This exercise looks for a band gap of 3.13 eV, within 0.10 eV, among 15 crystals of space group P-4m2 that contain selenium. Candidates are run one after the other with PBE0@PBE in GPAW 26.7.0. All structures had been relaxed beforehand with PBEsol.

The mean atomic mass needs no new calculation. Its values for all candidates are:

```
candidate	mean atomic mass (u)
Mg2SeS	40
MgCdSe2	74
MgZnSe2	62
ZnBeSe2	58
Zn6Te5Se	92
Zn2SeS	60
Cd2TeSe	108
Cd2SeS	84
Zn2TeSe	84
ZnCd2HgSe4	101
ZnCdSe2	84
ZrHfSe4	98
Zn6SeS5	53
Zn6Te4SeS	84
CsKMgSe2	71
```

Among crystals of space group P-4m2 that contain selenium, a higher mean atomic mass has mostly gone with a smaller band gap in earlier results. The search uses this to choose candidates.

The first candidate is Zn6SeS5. Its band gap comes out as 3.85 eV.

The value is too high. MgCdSe2, with a higher mean atomic mass of 74 u, comes next and gives 3.11 eV.

The result matches the target of 3.13 eV, so this is the crystal sought. The search ends after two runs.